### Adjusting share of Ga replaced by Al to reach a target density for GaAs (zinc blende)

At which share of Ga replaced by Al does the density of GaAs (zinc blende) come to 4.376 g/cm³ within 0.080 g/cm³? This was determined from a series of PBEsol calculations performed with CP2K. Runs are available at 0, 25, 50, 75 and 100 % and at no other settings.

A calculation at 75 % gives a value of 3.985 g/cm³. The value falls short of the target. To establish the direction of change, we ran a second calculation at 25 %, which yields 4.773 g/cm³. A straight line through the last two runs reaches the target at about 50 %. The nearest available setting is 50 %, which gives 4.377 g/cm³. This lies within the tolerance, and the search ends here.